The task is to find the pressure that brings the minimum direct gap of Y2O3 (Ia-3) to 4.58 eV, within 0.01 eV. Each run uses PBE in SIESTA 5.4.2. The crystal structures come from an earlier relaxation with a different method, PBEsol. Only the settings 0, 4, 8 and 12 GPa are available for this search.

A first run at 0 GPa returns 4.29 eV.

The first result, from a setting at the end of the range, lies below the target. The remaining settings all lie on one side, and the search picks 4 GPa from them. This run returns 4.40 eV.

A linear estimate from the last two runs puts the target near 10.5 GPa. The run at 12 GPa, the closest setting available, gives 4.58 eV.

With this result inside the tolerance, the search concludes after three runs.